Finding a target minimum optical phonon frequency among crystals that contain molybdenum

Among 10 crystals that contain molybdenum, we look for one with a minimum optical phonon frequency of 139.4 cm⁻¹, within 2.0 cm⁻¹. We calculate candidates one by one with PET-OMat-S in UPET 0.3.1.

Earlier calculations give the bulk modulus of each candidate:

```
candidate    structure  bulk modulus (GPa)
CuIrMo2           Pmm2              239.79
Ti3MoSi3Ge          Pm              147.73
NbMoCN            P3m1              304.15
CoPt2Mo3Si3       P3m1              178.22
Ni3PtMo4        P4/mmm              226.82
WMo8            I4/mmm              252.12
TaMoCN            Pmm2              344.10
HfMoN2           P-3m1              273.59
Ta2W3MoC6           Cm              336.42
TiV3Mo8          P-4m2              193.99
```

Earlier results on crystals that contain molybdenum point to a trend: where the bulk modulus is higher, the minimum optical phonon frequency is mostly higher. This trend guides the choice. The first candidate is Ni3PtMo4. It gives 110.2 cm⁻¹. That is too low, so we turn to a crystal with a higher bulk modulus: NbMoCN, with 304.15 GPa. It gives 144.0 cm⁻¹. A linear estimate from the last two results points to a bulk modulus of about 293.63 GPa. We take HfMoN2, at 273.59 GPa the closest remaining candidate, and obtain 134.9 cm⁻¹. After three runs, we stop the search. The rule and the results point to a bulk modulus between 273.59 GPa and 304.15 GPa, and no candidate we have not yet tried lies in that window. HfMoN2 comes closest, with 134.9 cm⁻¹.